For In2Cu (Amm2), we look for the pressure at which the change in volume per atom comes to −0.943 %, allowing 0.100 % either way. We use PBEsol in VASP 6.6.1 for each calculation. We can only run the calculations at the following settings: 0.5, 1, 1.5 and 2 GPa. Values in between are not available.

The first run, at 2 GPa, gives −3.267 %. Here is what we know so far: the first run used the end of the range, and its value is too low. The remaining settings all lie on one side of it. Trying 1 GPa next, we get −1.724 %. A straight line through the last two runs reaches the target at about 0.49 GPa. The nearest setting available is 0.5 GPa, and it gives −0.893 %. We have hit the target of −0.943 % closely enough, so no more runs are needed. In total the search took three runs.

To sum up, this table shows each run we made, in the same order as in the text.

```json
[
  {"pressure (GPa)": 2, "change in volume (%)": -3.267},
  {"pressure (GPa)": 1, "change in volume (%)": -1.724},
  {"pressure (GPa)": 0.5, "change in volume (%)": -0.893}
]
```